The question addressed is at which share of Bi replaced by As the mean nearest-neighbour distance of AlGaBiSb (R3m) reaches 2.70 Å, within 0.01 Å. This is answered by PET-MAD-S 1.6 calculations in UPET. The choice of setting is confined to 0, 33.3, 66.7 and 100 %, as runs cannot be performed anywhere else.

A first run was made at 100 %, giving 2.51 Å.

The first run was made at an end of the available range, and the value obtained was too low. Only settings on one side therefore remain, and 33.3 % is used next. A value of 2.60 Å is obtained.

The next run was made further along, at 0 %, because the last step had not gone far enough. It gave 2.70 Å.

This agrees with the target of 2.70 Å within the tolerance. The search is therefore completed, after three runs.